### Finding the pressure that gives Al2Ga2P3N (R3m) the wanted density

At which pressure does the density of Al2Ga2P3N (R3m) reach 3.655 g/cm³, within 0.010 g/cm³? I ran PBEsol calculations in VASP to find out. The runs are limited to the following settings: 0, 1.5, 3 and 6 GPa.

Starting at 0 GPa gives 3.452 g/cm³.

Pressure raises the density. Given that the value is too low, 3 GPa is the sensible next setting, and it gives 3.557 g/cm³.

The last two runs, joined by a straight line, hit the target at roughly 5.8 GPa. 6 GPa is the nearest setting I can use, and it gives 3.654 g/cm³.

That is within the tolerance, so the search stops here.